Here we search 10 crystals of space group Fm-3m for a Young's modulus of 287.8 GPa. The tolerance is 9.0 GPa. We calculate one candidate after the other with EAM in LAMMPS.

Here is the mean nearest-neighbour distance of each candidate, as found in earlier calculations.

| candidate | mean nearest-neighbour distance (Å) |
|---|---|
| Ag3W | 2.818 |
| FeMo3 | 2.671 |
| Fe3Mo | 2.529 |
| Ag3Pb | 2.975 |
| AlPd7 | 2.764 |
| NiAu7 | 2.847 |
| Mg7Zr | 3.140 |
| CoNi6Pt | 2.506 |
| WMo3 | 2.736 |
| Al7Pt | 2.811 |

Earlier results for crystals of space group Fm-3m show that those with a larger mean nearest-neighbour distance mostly have a lower Young's modulus. We use this to guide the choice. First candidate: Mg7Zr. Its Young's modulus is 59.8 GPa. This is too low, so we go to a crystal with a smaller mean nearest-neighbour distance. That is WMo3, with 2.736 Å. Its result is 344.9 GPa. A linear estimate through the last two points gives a mean nearest-neighbour distance of about 2.817 Å. Among the remaining crystals, Ag3W is nearest (2.818 Å). We get 107.8 GPa. From the last two results, a straight line points to a mean nearest-neighbour distance of roughly 2.756 Å. We take AlPd7, with 2.764 Å, as the closest. It gives 126.0 GPa. After four runs, the search stops here without a match. The results so far, read together with the rule that guided the search, put the wanted mean nearest-neighbour distance between 2.736 Å and 2.764 Å. None of the untried candidates falls in that range. The closest result was for WMo3, at 344.9 GPa.